Out of 12 crystals that contain sulfur, which one comes to a volume per atom of 22.06 Å³, within 0.30 Å³? We check the candidates one after another with r2SCAN in VASP.

Here is the known mean atomic mass for each candidate:

| candidate | mean atomic mass (u) |
|---|---|
| AlInS3 (R-3) | 47.60 |
| K2Al2TeSO2 (Pmm2) | 40.48 |
| Zn6Se5S (Cm) | 68.27 |
| Ga2TeS2 (I4_1md) | 66.23 |
| Ca4SeS3 (Pm-3m) | 41.93 |
| SnSeS (R3m) | 76.58 |
| AlIn3S6 (R3) | 56.38 |
| Cd3SeS2 (Cmc2_1) | 80.05 |
| Mg3ZnSeS3 (Pm) | 39.18 |
| KNaAg4S3 (Cm) | 65.53 |
| NaAu3S2 (C2/m) | 113.00 |
| Li2S (P6_3/mmc) | 15.31 |

Earlier results for crystals that contain sulfur offer a useful guide: those with a higher mean atomic mass mostly have a larger volume per atom as well.

Our first calculation, for AlInS3, gives 19.64 Å³. Since the value falls short, we look for a higher mean atomic mass and choose Zn6Se5S, with 68.27 u. Its result is 22.17 Å³. So this is the crystal we set out to find, and it took two runs to get there.